Matching a target formation energy within crystals that contain tantalum

Among 13 crystals that contain tantalum, the aim is to find one whose formation energy is -0.62 eV/atom, within 0.10 eV/atom. Each candidate is calculated in turn with r2SCAN+D3(BJ)-ATM using the unnamed code. The table below lists the mean nearest-neighbour distance of every candidate, taken from earlier calculations.

```
candidate           mean nearest-neighbour distance (Å)
ScHfTaO6 (P4_2nm)                                2.0102
LaTaO4 (P2/c)                                    2.0008
Ba2TaAlO6 (P4/mmm)                               2.1288
HfTaSeS3 (P3m1)                                  2.5244
Ba2TaBiO6 (R-3)                                  2.1726
K3Ta2NbS9 (P4/mmm)                               2.6105
TaC (P6_3/mmc)                                   2.1274
YTaO4 (P2_1)                                     2.0338
Ta2Se5 (C2/c)                                    2.4432
TaNbO5 (P1)                                      1.9218
K2TaNbO6 (Pm)                                    2.0971
YScTa2O8 (P2)                                    1.9599
Ba2TaBiO6 (Fm-3m)                                2.2274
```

In earlier results for crystals that contain tantalum, mean nearest-neighbour distance and formation energy have mostly risen together, a larger mean nearest-neighbour distance going with a higher formation energy. This helps decide which candidate to try. The search starts with TaNbO5, whose formation energy comes out as -2.93 eV/atom. To bring the value up, a crystal with a larger mean nearest-neighbour distance is chosen: Ta2Se5, at 2.4432 Å. It gives -0.66 eV/atom. That matches the target of -0.62 eV/atom, and the search stops with this crystal.